## Screening of crystals of space group Pm that contain phosphorus for a target longitudinal speed of sound

Which of 11 crystals of space group Pm that contain phosphorus has a longitudinal speed of sound of 5.81 km/s, to within 0.06 km/s, is determined by calculating one candidate after another with MACE-MPA-0+D3(BJ) in MACE 0.3.16. The following table lists the mean nearest-neighbour distance of the candidates as determined in earlier calculations.

| candidate | mean nearest-neighbour distance (Å) |
|---|---|
| Al2Ga5InSb2P6 | 2.4009 |
| AlGa2InSbP3 | 2.4184 |
| Al2Ga2Sb3P | 2.5066 |
| Al4Ga2As3P3 | 2.3801 |
| Ga4Sb2AsP | 2.4611 |
| Al2Ga6P7N | 2.2579 |
| GaIn3AsP3 | 2.4819 |
| Al2Ga2InP5 | 2.3747 |
| Li6AsPO8 | 1.7535 |
| Al4GaIn5P10 | 2.4149 |
| Al2GaIn5Sb2P6 | 2.4953 |

In earlier results for crystals of space group Pm that contain phosphorus, the mean nearest-neighbour distance and the longitudinal speed of sound mostly change in opposite directions. This relation, limited to crystals of space group Pm that contain phosphorus, served as a guide in the search.

The first candidate is Al4Ga2As3P3, for which a longitudinal speed of sound of 6.23 km/s is obtained. With the result above the target, Al2GaIn5Sb2P6 is selected next for its larger mean nearest-neighbour distance of 2.4953 Å. This yields 4.57 km/s. From a linear estimate, a mean nearest-neighbour distance of about 2.4092 Å is expected to give the target. The calculation is therefore performed for Al4GaIn5P10 (2.4149 Å), the closest remaining candidate, giving 5.84 km/s. This crystal is thus the one sought, and no further candidates were calculated. In total, three runs were made.